## Finding the biaxial strain in the (001) plane that gives Ag2Te (P2_1/c) a chosen volume per atom

At which biaxial strain in the (001) plane does the volume per atom of Ag2Te (P2_1/c) reach 21.611 Å³, within 0.030 Å³? This section answers the question with PBEsol calculations in the unnamed code. Keep in mind that the settings are fixed in advance. Only -1.5, -0.75, 0, +0.75 and +1.5 % can be used.

The search begins with a run at +0.75 %, which gives 21.955 Å³.
To correct a value that is too high, we use the fact that stretching a crystal usually gives it more volume. This leads to -0.75 %, and the run gives 21.688 Å³.
A straight line through the last two runs reaches the target at about -1.18 %. The nearest available setting is -1.5 %, which gives 21.551 Å³.
Since -1.5 % and -0.75 % are neighbours and their results bracket 21.611 Å³ without either being close enough, no setting satisfies the tolerance. We report -1.5 % as the closest, with 21.551 Å³, and note that linear interpolation gives about -1.17 % for the target.